# Targeting a given transverse speed of sound within crystals of space group R3m that contain nitrogen

The search covers 15 crystals of space group R3m that contain nitrogen, looking for a transverse speed of sound of 3.44 km/s with a tolerance of 0.08 km/s. Each candidate is calculated separately with MACE-MPA-0 in MACE 0.3.16.

The table below lists the volume per atom of every candidate, taken from earlier calculations.

| candidate | volume per atom (Å³) |
|---|---|
| Ga2In5N7 | 14.891 |
| ZnAlSeN | 15.707 |
| Al5AsP3N | 19.071 |
| In8As4P3N | 26.435 |
| HfVCN | 10.544 |
| Hf2Ti2N3 | 12.047 |
| TiMoCN | 9.925 |
| Al2Ga3As2N3 | 15.387 |
| YSc2Ga2N5 | 11.331 |
| MgSnN2 | 14.618 |
| ZrHf4C4N | 12.476 |
| CuTeCN | 23.892 |
| Al8P7N | 19.433 |
| Y2Sc2AlN5 | 12.193 |
| ZrMoSiN | 14.350 |

Among crystals of space group R3m that contain nitrogen, a larger volume per atom mostly goes with a lower transverse speed of sound, according to earlier results. The search uses this trend to pick the next candidate. First, Ga2In5N7 is calculated, giving a transverse speed of sound of 2.86 km/s. The value is too low, which points to a smaller volume per atom. The next candidate, YSc2Ga2N5 at 11.331 Å³, gives 3.78 km/s. From a linear estimate, the target should correspond to a volume per atom of about 12.647 Å³. Next is ZrHf4C4N, whose volume per atom of 12.476 Å³ is nearest to that, giving 4.10 km/s. With ZrHf4C4N, the result moved the wrong way, a sign that the volume per atom does not determine everything. The search proceeds nonetheless. A value that is too high calls for a larger volume per atom, so MgSnN2, whose volume per atom is 14.618 Å³, is calculated next, giving 3.41 km/s. This crystal is the one sought, which ends the search after four runs.